Tuning the lattice parameter a of Cu2IrReN6 (R-3) through the pressure

Sought is the pressure at which Cu2IrReN6 (R-3) has a lattice parameter a of 5.069 Å (within 0.003 Å). Calculations with PET-OMat-S in UPET are used for this. No settings other than 0, 4, 8, 12 and 16 GPa are accessible for the runs.

At 0 GPa, a value of 5.128 Å is found in the first run. Because pressure usually shortens the lattice parameters, a value that is too high indicates on which side the next setting should lie. The setting 4 GPa was taken and yielded 5.109 Å. The last two runs are joined by a straight line, which meets the target at about 12.4 GPa. The nearest setting, 12 GPa, gives 5.076 Å. The direction was right, but the step was too short. A run further on, at 16 GPa, gives 5.061 Å. The target of 5.069 Å could not be met within the tolerance. It lies between the results for 12 GPa and 16 GPa, two neighbouring settings, of which 12 GPa comes closer with 5.076 Å. Interpolating linearly between the two results, 5.069 Å is reached at about 13.9 GPa.